# Tuning the volume per atom of AlN (zinc blende) by share of Al replaced by Sc

This search looks for the share of Al replaced by Sc at which AlN (zinc blende) has a volume per atom of 11.72 Å³, within 0.20 Å³. Each run uses PBE in VASP. Runs are available only at 0, 25, 50, 75 and 100 %.

The first setting is 0 %. It gives 10.66 Å³. The starting setting was the most extreme one available. Its value fell short of the target. Settings on the far side do not exist, so the search moved the other way. With 50 %, the value is 12.59 Å³. A straight line through the last two runs reaches the target at about 27 %. The nearest available setting is 25 %. It gives 11.61 Å³. The search finished after three runs. The last result is within the tolerance.

Each run described above appears in the table below. The order is the order of computation.

| share replaced (%) | volume per atom (Å³) |
|---|---|
| 0 | 10.66 |
| 50 | 12.59 |
| 25 | 11.61 |